What thickness of a film with (110) faces gives InAs (zinc blende) the wanted minimum direct gap

For InAs (zinc blende) I look for the thickness of a film with (110) faces that brings the minimum direct gap to 0.47 eV, give or take 0.06 eV, using optB86b-vdW in VASP. Structure relaxation was done earlier, with r2SCAN. I can only run the calculations at 4.3, 8.6, 12.9 and 17.2 Å.

I start at 17.2 Å, which gives 0.34 eV. My first run was at one end of the range of settings, and its value came out too low. That leaves only settings on one side, so I ran 12.9 Å next. It gives 0.49 eV. That is within the tolerance, so I stop here after two runs.